Using mBEEF in VASP 6.6.1, I calculated the band gap for one candidate at a time, to find which of 11 crystals that contain oxygen reaches 2.493 eV within 0.200 eV. The known values of mean atomic mass for the candidates are these:

```
candidate,structure,mean atomic mass (u)
Ca2GeO4,I4/mmm,30.97
Ba2ZrPdO6,Fm-3m,56.83
AlCd2AgO4,I-42m,52.96
SnO2,P4_2/nmc,50.24
Sr2TiO4,I4/mmm,41.01
AgAuO2,R-3m,84.21
IrO2,rutile,74.74
MgTi2O5,Cmcm,25.00
MgFeO2,P4/mmm,28.04
Li4SnO4,Cmcm,23.39
Li3PO4,Pmn2_1,14.47
```

For crystals that contain oxygen, earlier results indicate that the band gap is mostly smaller where the mean atomic mass is higher. The choice of candidates followed this.

The first candidate was MgTi2O5, for which the band gap came out as 3.331 eV. Since this exceeds the target, I turned to a crystal with a higher mean atomic mass, namely Ca2GeO4 (30.97 u), and obtained 3.861 eV. This went against the rule of thumb: with Ca2GeO4, the value moved further from the target. Evidently the mean atomic mass is not the only factor, and I continued. To bring the value down, the next crystal needed a higher mean atomic mass. I took Sr2TiO4, with 41.01 u, and the result was 2.479 eV. This is the crystal sought. The search took three runs in total.